The aim is the shear strain between [0001] and [1-100] that brings the mean nearest-neighbour distance of WMoTeO9 (P3m1) to 1.919 Å, within 0.001 Å. Calculations with CHGNet 0.3.0 in the chgnet package answer this. The accessible settings are limited to 0, +1.5, +3 and +4.5 %.

Starting at +4.5 %, the result is 1.886 Å. The first run, at the limit of the available settings, gave too low a value. Only the settings on one side are left, and +3 % is tried next: 1.909 Å. Right direction, but not far enough. The next run, at +1.5 %, gives 1.916 Å. The result moved toward the target without reaching it, so we continue to 0 %, which gives 1.919 Å. The result matches the target of 1.919 Å within tolerance, and no further runs are needed.

The following table collects all runs from the preceding description, in the order in which they were made.

| strain (%) | mean nearest-neighbour distance (Å) |
|---|---|
| 4.5 | 1.886 |
| 3 | 1.909 |
| 1.5 | 1.916 |
| 0 | 1.919 |